## Finding the strain along [001] under uniaxial stress that gives Ta3SiC4 (P-43m) the wanted volume per atom

I am looking for the strain along [001] under uniaxial stress at which the volume per atom of Ta3SiC4 (P-43m) comes to 13.167 Å³ (within 0.007 Å³), using r2SCAN in GPAW. I can only run calculations at the following settings: 0, +1, +2 and +3 %.

I started at 0 %, which gives 13.144 Å³. The value so far was too low. Since stretching a crystal usually gives it more volume, I moved to +2 %, on the side this points to, and obtained 13.218 Å³. A straight line through the last two runs reaches the target at about +0.6 %. The nearest available setting is +1 %, which gives 13.181 Å³. I found no setting that works. The target of 13.167 Å³ falls between the results for 0 % and +1 %, and there is no available setting between these two. Both results miss the tolerance. The closest is +1 %, at 13.181 Å³. Interpolating linearly, I estimate that the target would be reached at about +0.6 %.

The runs described in this report are summarised below in the order they were made.

```
strain (%)  volume per atom (Å³)
0                         13.144
2                         13.218
1                         13.181
```